Finding the right strain along [11-20] under uniaxial stress for a chosen mean nearest-neighbour distance in TaW2SnS8 (P3m1)

The aim is to find the strain along [11-20] under uniaxial stress that gives TaW2SnS8 (P3m1) a mean nearest-neighbour distance of 2.4613 Å, within 0.0005 Å. This is worked out with a series of calculations using r2SCAN+D3(BJ) in VASP. The possible settings are 0, +1, +2 and +3 %. Runs at other values are not an option.

The first run, at 0 %, gives 2.4627 Å. The opening run sat at one end of the range of settings, and its value was too high. With only one direction left to explore, we move to +2 %, which produces 2.4551 Å.

The target lies between the results at 0 % and +2 %, so the next run is at +1 %, in between. It gives 2.4602 Å. The target of 2.4613 Å turns out to lie in a gap between two neighbouring settings, 0 % and +1 %. Neither result is within the tolerance, so no setting qualifies. The closer one is +1 %, with 2.4602 Å, and a straight-line estimate between them places the target at about +0.6 %.